Which of 14 films that contain tin has an ionisation energy of 4.0 eV, within 0.1 eV? The ionisation energy is calculated for one candidate at a time, with LAK in VASP. Before these calculations, all structures were relaxed with r2SCAN. Earlier calculations give the band gap for every candidate, as shown in the table.

| candidate | crystal structure | film | band gap (eV) |
|---|---|---|---|
| Si3Sn(11-20) | P3m1 | 6.0 Å, H-capped | 2.570 |
| HfSnO4(100) | Cmmm | 6.8 Å | 2.389 |
| SnSiO4(100) | P-42_1m | 9.1 Å | 2.820 |
| Ge2SnO6(001) | C2/c | 5.3 Å | 1.822 |
| SrSnTe2(001) | – | 13 Å, Sn at the surface | 0.895 |
| Ge2SnTe2Se(11-20) | P3m1 | 6.3 Å | 0.839 |
| SnO2(001) | Pbcn | 10.5 Å | 1.161 |
| SnSe(001) | rock salt | 9.0 Å | 0.535 |
| PtSnSe(001) | P2_13 | 12.7 Å | 0.675 |
| Si2Ge3Sn(100) | Pmn2_1 | 8.1 Å, H-capped | 1.682 |
| GeSnTeSe(11-20) | R3m | 4.2 Å | 1.074 |
| SnPbTeSe(100) | P4/nmm | 8.8 Å | 0.786 |
| Sn4PbTe4Se(100) | I4/mmm | 8.8 Å | 0.634 |
| SnSeS(110) | Imma | 5.3 Å | 1.466 |

Earlier results indicate that, for films that contain tin, the ionisation energy is mostly higher where the band gap is larger. The choice of candidates follows this pattern.

The first candidate is SrSnTe2(001), and its ionisation energy comes out as 4.7 eV.

To bring the value down, the search moves to a smaller band gap. With 0.535 eV, SnSe(001) is chosen, and it gives 4.0 eV.

This crystal is the one that was looked for, and the search ends here.